Crystals of four elements: search by effective electron mass

Among 16 crystals of four elements, a crystal is sought whose effective electron mass is 0.56 mₑ ± 0.07 mₑ. Candidates are calculated one by one with LDA in VASP. Known minimum direct gap of the candidates (earlier calculations):

```
candidate    structure  minimum direct gap (eV)
Ba2HfSi2O8        P4bm                     4.37
HfTiSn2O6        Fm-3m                     1.72
HfGe2SnO8        I-4m2                     2.49
Zn2Al3GaO8          Cm                     2.47
Be2Cd2HgTe5        R3m                     0.53
Hf2SiSnO8        I-4m2                     3.58
CaSn2PbO6       P4/mmm                     2.90
AlInCdO4           R3m                     1.18
Sc2Cd3SiO8          Cm                     1.26
AlBAsN           P-6m2                     0.57
AlGa4InN6           Cm                     1.72
Ba2TaSbO6        Fm-3m                     1.53
Sc2TiZnO6           R3                     3.41
LaScAl2O6          R32                     3.80
ScGaIn2O6           R3                     2.74
SrCaZr2O6         Imm2                     3.69
```

For crystals of four elements, earlier results indicate that the effective electron mass is mostly larger where the minimum direct gap is larger. The search uses this as a guide.

Run 1: LaScAl2O6, 2.01 mₑ. Too high. Next: AlBAsN, with a smaller minimum direct gap (0.57 eV). Result: 0.14 mₑ. A linear estimate gives about 1.30 eV for the minimum direct gap required. Among the candidates not yet calculated, Sc2Cd3SiO8 is closest at 1.26 eV. Its result is 0.30 mₑ. A straight line through the last two results puts the target at a minimum direct gap of about 2.38 eV. Of the crystals left, Zn2Al3GaO8 comes nearest, with 2.47 eV, and gives 0.32 mₑ. The result falls short of the target. The next candidate has a larger minimum direct gap: ScGaIn2O6 (2.74 eV), giving 0.29 mₑ. For ScGaIn2O6 the value departs from the target against the expected trend. Factors other than the minimum direct gap evidently contribute, and the search proceeds. Since the value lies below the target, Hf2SiSnO8 is chosen for its larger minimum direct gap of 3.58 eV. It yields 0.57 mₑ. This crystal is the one sought, and the search ends after six runs.